A target band gap on the k-point mesh among crystals of space group Pmc2_1

The search covers 14 crystals of space group Pmc2_1. For each candidate, VASP calculates the band gap on the k-point mesh with PBE+U. The target is 1.9 eV, with a tolerance of 0.1 eV. Gaps under 0.1 eV are given as zero.

Earlier calculations give the formation energy for every candidate. They are listed below.

```
candidate   formation energy (eV/atom)
EuGe2SnP3                        −0.31
CaLuMn2O6                        −2.81
LaDyFe2O6                        −2.88
CrTl5F9                          −2.30
LuYV2O6                          −3.31
MnFeP2O8                         −2.39
Eu2CuAg11                        −0.11
SrGdFe2O5                        −2.57
MnTl3Ag2F9                       −2.02
Rb2VCrF10                        −3.03
NaFeSnO4                         −1.95
Ti2CdCoO6                        −2.58
CsRbV2F10                        −3.17
GdYFe2O6                         −2.86
```

Earlier results cover crystals of space group Pmc2_1. They show that a higher formation energy mostly comes with a smaller band gap on the k-point mesh. The workflow uses this to pick candidates. The first calculation is for CaLuMn2O6. The band gap on the k-point mesh is 0.0 eV. This result is too low. The next candidate therefore has a lower formation energy. It is LuYV2O6, with a formation energy of −3.31 eV/atom. Its result is 1.9 eV. Its result matches the target of 1.9 eV within the tolerance. This crystal is the one sought.